## Search over biaxial strain in the (10-10) plane for a target band gap of BiFeO3 (R3c)

The target was a band gap of 1.94 eV, within 0.01 eV, for BiFeO3 (R3c), to be reached by choosing the biaxial strain in the (10-10) plane. The calculations were done with r2SCAN+rVV10 in the unnamed code. The settings open to the runs were limited to -2, -1, 0, +1 and +2 %.

At −1 %, the first result was 1.84 eV.

The value fell short of the target, and one run alone gave no direction. A run at 0 % followed and gave 1.89 eV.

A straight line through the last two runs reached the target at about +1.0 %. The nearest available setting was +1 %, which gave 1.92 eV.

From the last two runs, a linear estimate placed the target near +1.7 %. The closest setting that could be used was +2 %, where the value was 1.94 eV.

Since this lay within the tolerance, the search was complete.